The task is to find the share of As replaced by P that brings the shear modulus of InAs (zinc blende) to 25 GPa, within 1 GPa. Each run is a calculation with GFN1-xTB in tblite 0.8.0. Only the settings 0, 25, 50, 75 and 100 % can be computed. Values between them are not available.

The first setting is 75 %. It gives 22 GPa.

This is too low. One run does not show which way to go. A second run is therefore made at 100 %. It gives 25 GPa. The target of 25 GPa is thus met. The search required two runs.